The question addressed is at which biaxial strain in the (0001) plane the density of states near the Fermi level of TaMn2 (P6_3/mmc) reaches 1.39 states/eV per atom, within 0.01 states/eV per atom. This is answered by LDA calculations in VASP 6.6.1. All calculations were performed on structures previously relaxed with PBEsol. For this question, results can be obtained at -1.6, -0.8, 0, +0.8 and +1.6 % only.

A first run was made at 0 %, giving 1.43 states/eV per atom. As the value is too high and the direction could not yet be judged, a second run was carried out at +0.8 %. A value of 1.45 states/eV per atom was obtained. The linear estimate based on the last two runs is about -1.60 %. Since -1.6 % is the nearest available setting, it was chosen, giving 1.39 states/eV per atom. The value is accepted, since it falls within the tolerance of the target. The search ends after three runs.